Hunting through crystals that contain zirconium for a target formation energy

I had 14 crystals that contain zirconium and wanted one with a formation energy of −3.1020 eV/atom, give or take 0.1000 eV/atom. Using SevenNet-0 in SevenNet, I calculated the formation energy for one candidate after another. Before choosing, it helps to look at the mean nearest-neighbour distance of the candidates, which earlier calculations have already supplied. The table below gathers them.

| candidate | mean nearest-neighbour distance (Å) |
|---|---|
| Ca2ZrTiO6 (Fm-3m) | 2.139 |
| Zr2HfTiO8 (Pmm2) | 2.047 |
| Zr2NbN3 (P-6) | 2.191 |
| ZrO2 (Pca2_1) | 2.110 |
| ZrTaCN (R-3m) | 2.254 |
| ZrNbCN (R3m) | 2.261 |
| Zr3Hf2N5 (I4/mmm) | 2.263 |
| ZrAl2PbO6 (P4/mmm) | 2.003 |
| ZrHfIn2Si2 (P-3m1) | 2.823 |
| ZrTaSi4 (C2/m) | 2.544 |
| ZrHfN2 (C2) | 2.261 |
| Zr2HfSiO8 (C222) | 1.936 |
| ZrTiMoN3 (I4mm) | 2.129 |
| Ce2ZrO6 (P-3m1) | 2.274 |

To pick the next candidate, I leaned on a pattern seen in earlier results for crystals that contain zirconium: where the mean nearest-neighbour distance is larger, the formation energy is mostly higher as well. I began with ZrHfN2 and got −1.7534 eV/atom. The value is too high, so the next candidate has a smaller mean nearest-neighbour distance: ZrAl2PbO6, at 2.003 Å, giving −2.5156 eV/atom. That is too high, so next comes a crystal with a smaller mean nearest-neighbour distance: Zr2HfSiO8, with 1.936 Å. It gives −3.1257 eV/atom. That meets the target of −3.1020 eV/atom, so this crystal is the one.